My goal was to find, among 10 crystals of space group Cm, one whose band gap comes to 1.640 eV within 0.050 eV. I ran HSE06@PBE calculations in GPAW for one candidate at a time. All structures had been relaxed with PBE+D3(BJ) first, and I used them as they were.

These are the candidates, each with its known mean atomic mass:

| candidate | mean atomic mass (u) |
|---|---|
| AlB2PN2 | 17.9 |
| Al6TeSe2S3 | 45.3 |
| W2Mo2Se7S | 95.4 |
| WMoTe4 | 131.7 |
| HgSnSe2 | 119.3 |
| In6TeSe2S3 | 89.2 |
| Ga6TeSe2S3 | 66.7 |
| Mo4Te3S5 | 77.2 |
| AlB3P2N2 | 18.7 |
| BiPN2Cl4 | 51.2 |

The choice was guided by earlier results on crystals of space group Cm: those with a higher mean atomic mass mostly have a smaller band gap. I started with AlB3P2N2, whose band gap came out at 2.552 eV. Too high. Next I took Mo4Te3S5, whose mean atomic mass is higher (77.2 u), and got 0.979 eV. Following a straight line through the last two results, the target lies at a mean atomic mass of about 52.6 u. The nearest crystal left is BiPN2Cl4 (51.2 u), and its result was 2.144 eV. A linear estimate from the two latest results gives a mean atomic mass near 62.4 u. I picked Ga6TeSe2S3, whose mean atomic mass of 66.7 u is closest, and found 1.684 eV. That makes this the crystal I was after, matching 1.640 eV closely enough.